The question is which of these 11 sheets that contain sulfur has an interlayer binding energy of 0.3011 J/m², within 0.0100 J/m². The interlayer binding energy is calculated with PET-OMat-S+D3(BJ) in UPET, one candidate at a time. For each candidate, the layer spacing from earlier calculations is as follows.

```
candidate	form	layer spacing (Å)
GaInSeS	parallel, Se over S	8.6749
SiS2	turned 180°, S over a deeper S	5.7930
WSeS	parallel, S over a hollow	6.2911
InS	turned 180°, S over In	8.0738
HfSeS	parallel, Se over S	6.5395
ZrS2	turned 180°, S over S	6.2830
WS2	turned 180°, S over S	6.6032
GaInTeS	turned 180°, S over a hollow	8.0817
In2SeS	turned 180°, Se over S	8.9149
GeSeS	turned 180°, S over Se	6.5399
PtS2	parallel, S over Pt	5.2620
```

The choice follows a trend seen in earlier results for sheets that contain sulfur: those with a larger layer spacing mostly have a lower interlayer binding energy.

Starting with WS2, the calculated interlayer binding energy is 0.3898 J/m². The result is above the target, so I moved to a crystal with a larger layer spacing, namely InS at 8.0738 Å. It gives 0.2921 J/m². That matches the target within the tolerance, so the search stops with this crystal.